# Which of the crystals that contain aluminium reaches the wanted mean nearest-neighbour distance?

Which of 8 crystals that contain aluminium has a mean nearest-neighbour distance of 2.3428 Å, within 0.0300 Å? We calculate the mean nearest-neighbour distance one candidate at a time with PBE in SIESTA. Below, we list the mean atomic mass of each candidate, available before the search.

| candidate | structure | mean atomic mass (u) |
|---|---|---|
| Al6Ni | I4/mmm | 31.51 |
| AlHO2 | Pa-3 | 15.00 |
| Al5Ga2InAs6P2 | Pm | 56.29 |
| AlB5Sb6 | Cm | 67.63 |
| AlCuAg2 | Pmm2 | 76.57 |
| ScAl3N4 | Cc | 22.74 |
| AlGa3Sb4 | P3m1 | 90.40 |
| YSc2Al2N5 | Cm | 30.28 |

For crystals that contain aluminium, earlier results show that the mean nearest-neighbour distance mostly rises with the mean atomic mass, with a higher mean atomic mass giving a larger mean nearest-neighbour distance. This steers the search.

The search begins with AlHO2. Its mean nearest-neighbour distance is 1.3873 Å. The result is too low, so we move to a crystal with a higher mean atomic mass: AlB5Sb6, with 67.63 u. It gives 2.3288 Å. The result identifies this crystal as the one sought, which completes the search.